## Finding a crystal with a chosen minimum direct gap among crystals that contain arsenic

The task is to pick from 13 crystals that contain arsenic the one whose minimum direct gap comes within 0.100 eV of 2.836 eV. Calculations with LDA in GPAW are run for one candidate at a time. We start from structures that had already been relaxed with r2SCAN.

The table below gives the mean atomic mass of each candidate, which is known in advance.

| candidate | structure | mean atomic mass (u) |
|---|---|---|
| Al8SbAs7 | Pm | 54 |
| AlAs | P4_2/mnm | 51 |
| Al3In2As4P | Cm | 64 |
| Rb2KAsF6 | Fm-3m | 40 |
| GaAs | zinc blende | 72 |
| B6AsP5 | Cm | 25 |
| Al2Ga4As3P3 | Pm | 54 |
| Al2GaAs2P | Imm2 | 51 |
| Al3CuAs2Se2 | P-4m2 | 57 |
| BaHfAs2O8 | P-3m1 | 49 |
| MgBe2As2 | P-3m1 | 38 |
| Al2Ga3InAs6 | P3m1 | 69 |
| AlGa2AsN2 | C222_1 | 45 |

Earlier results for crystals that contain arsenic show that mean atomic mass and minimum direct gap mostly move in opposite directions, so that a higher mean atomic mass tends to go with a smaller value of minimum direct gap. We use this to guide the choice among the candidates. First we calculate Al2Ga3InAs6 and obtain a minimum direct gap of 0.179 eV. We are below the target and therefore move to a lower mean atomic mass. For Rb2KAsF6, at 40 u, we find 4.420 eV. This is too high, so we turn to a crystal with a higher mean atomic mass: Al3CuAs2Se2, whose mean atomic mass is 57 u. It gives 0.775 eV. That falls short, so we pick a candidate with a lower mean atomic mass, namely AlGa2AsN2 (45 u), which yields 0.977 eV. We now check whether any candidate remains worth computing. The results collected so far, interpreted through the rule that guided the search, indicate that the wanted crystal has a mean atomic mass between 40 u and 45 u. Among the untried candidates there is none with a mean atomic mass in that range, so the search for 2.836 eV ends here after four runs. The closest value we reached was 4.420 eV, belonging to Rb2KAsF6.